The objective is to find, among 10 crystals of space group P4mm that contain oxygen, a crystal whose electronic permittivity is 6.2 within 0.1. Each candidate is calculated separately with PBEsol in VASP.

The candidates and their minimum direct gap, as obtained in earlier calculations, are listed in the table below.

| candidate | minimum direct gap (eV) |
|---|---|
| SrHfO3 | 4.0 |
| MgHfO3 | 2.3 |
| TiPbSO2 | 1.4 |
| SrTiSnPbO6 | 2.6 |
| Ti2SnPbO6 | 2.1 |
| SrTi2GeO6 | 2.4 |
| CsNbO3 | 2.6 |
| SrZrO3 | 3.6 |
| Ba2ZrTiO6 | 2.4 |
| BaTiO3 | 2.2 |

Previous results for crystals of space group P4mm that contain oxygen suggest that a larger minimum direct gap is mostly accompanied by a lower electronic permittivity. The next candidate is chosen on this basis. The first candidate is SrTiSnPbO6, whose electronic permittivity comes out as 5.9. To raise the result, the next crystal has a smaller minimum direct gap: SrTi2GeO6, at 2.4 eV. Its calculation gives 5.4. Against the expected tendency, SrTi2GeO6 gives a result further from the target. The minimum direct gap evidently does not determine the outcome on its own, and the search proceeds. With the result too low, a candidate with a smaller minimum direct gap is selected, namely Ti2SnPbO6 at 2.1 eV. It yields 6.9. The linear estimate based on the last two results corresponds to a minimum direct gap of approximately 2.2 eV. The next candidate is therefore BaTiO3, with 2.2 eV, which gives 6.2. This is the crystal in question, and no further candidates are examined.